Which of these 10 films with (11-20) faces that contain sulfur has an electron affinity of 3.2 eV, within 0.1 eV? We calculate the electron affinity one candidate at a time with HSE06 in VASP 6.6.1. The atoms sit where a prior PBE relaxation put them.

Earlier calculations give the band gap of each candidate. The table below lists them.

| candidate | crystal structure | film | band gap (eV) |
|---|---|---|---|
| Al4TeC2S(11-20) | – | 7 Å, S at the surface | 1.8 |
| Zn2SeS(11-20) | R3m | 4.0 Å | 3.7 |
| NaScTeS(11-20) | R3m | 6.0 Å | 1.9 |
| CdHgTeS(11-20) | P3m1 | 8.9 Å | 1.8 |
| ZnBe3Te2S2(11-20) | R3m | 5.8 Å | 2.4 |
| CrCuS2(11-20) | R3m | 7.0 Å | 0.9 |
| MgCdS2(11-20) | P3m1 | 8.2 Å | 3.5 |
| In2CS(11-20) | R3m | 7.7 Å | 1.2 |
| ScTlS2(11-20) | P6_3/mmc | 9.5 Å | 2.3 |
| KYS2(11-20) | R-3m | 4.1 Å | 4.0 |

We can use what is known for films with (11-20) faces that contain sulfur. In earlier results, those with a larger band gap mostly had a smaller electron affinity, so that is how we pick.

We start with Al4TeC2S(11-20): 3.8 eV.

Too high, which points to a larger band gap. ScTlS2(11-20), at 2.3 eV, gives 2.4 eV.

Fit a straight line to the last two results and the target falls at a band gap of roughly 2.0 eV. We take NaScTeS(11-20), with 1.9 eV, and get 3.2 eV.

So this crystal is the one we were looking for.